The goal is to find the share of Nb replaced by Ta at which the density for NbSiC2 (P-4m2) comes to 4.9 g/cm³, within 0.2 g/cm³. I ran PBEsol calculations in VASP at several settings. Keep in mind that runs are only possible at 0, 25, 50, 75 and 100 %, so the answer has to be one of those settings.

Starting at 25 %, the result is 5.7 g/cm³.

That's too high, and from one run there's no telling which way to go, so the second run is at 50 %. It gives 6.4 g/cm³.

Since the step went the wrong way, I tried 0 % on the other side instead, which gives 4.9 g/cm³.

This one is inside the tolerance, which ends the search.

The table below gathers every run from the steps above, in chronological order.

| share replaced (%) | density (g/cm³) |
|---|---|
| 25 | 5.7 |
| 50 | 6.4 |
| 0 | 4.9 |